### Candidates for a given elastic constant C13 among crystals that contain ruthenium

It is to be found which of 12 crystals that contain ruthenium reaches an elastic constant C13 of 146 GPa to within 4 GPa. For this, PBEsol calculations in VASP 6.6.1 are run on one candidate at a time.

Below, the candidates are listed together with their formation energy, known from earlier calculations.

| candidate | structure | formation energy (eV/atom) |
|---|---|---|
| NiRu | P4/mmm | 0.164 |
| TiAlRhRu | P4mm | −0.904 |
| GaRu | CsCl type | −0.305 |
| Al3PtRhRu | P4mm | −0.953 |
| Al3CuRu | I4mm | −0.425 |
| Pt3Ru5 | P-6m2 | 0.010 |
| CuRu2 | P4/mmm | 1.142 |
| Zr2RuB | P6_3/mmc | −0.230 |
| NiAgRu2 | P4/mmm | 0.507 |
| Al2NiAgRu | I4mm | −0.435 |
| IrRu | P4/mmm | −0.031 |
| TiAlRu2 | P4/mmm | −0.734 |

For crystals that contain ruthenium, it is known from earlier results that a higher formation energy mostly goes with a higher elastic constant C13. Candidates are chosen with this in mind. A first calculation was made for IrRu, giving 245 GPa. That is too high, so the next candidate should have a lower formation energy: Al3PtRhRu, with a formation energy of −0.953 eV/atom. It gives 136 GPa. Drawing a straight line through the last two results gives a formation energy of about −0.868 eV/atom for the target. Among those left, TiAlRhRu (−0.904 eV/atom) is nearest, and it yielded 134 GPa. Contrary to the rule of thumb, TiAlRhRu gave a value further from the target, which shows that the formation energy does not decide the matter alone. The search was then continued. To bring the result up, a candidate with a higher formation energy is needed. The next calculation is for TiAlRu2, with a formation energy of −0.734 eV/atom, and gives 149 GPa. The target of 146 GPa is met by this crystal, so the search is ended here.